**Finding the strain along [010] under uniaxial stress at which Zn5Cd3Se3S5 (Cm) reaches a set minimum direct gap**

Task: set the strain along [010] under uniaxial stress so that the minimum direct gap of Zn5Cd3Se3S5 (Cm) is 1.051 eV, within 0.004 eV. Method: PBE. Program: GPAW. The available settings are -0.8, 0, +0.8 and +1.6 %. No other setting can be run.

The first run, at 0 %, gives 1.083 eV.

Above the target. One point gives no direction. Second run at +0.8 %: 1.110 eV.

From the last two runs, a straight line puts the target at about -0.95 %. At -0.8 %, the closest setting, the run gives 1.053 eV.

This is within the tolerance. The search ends.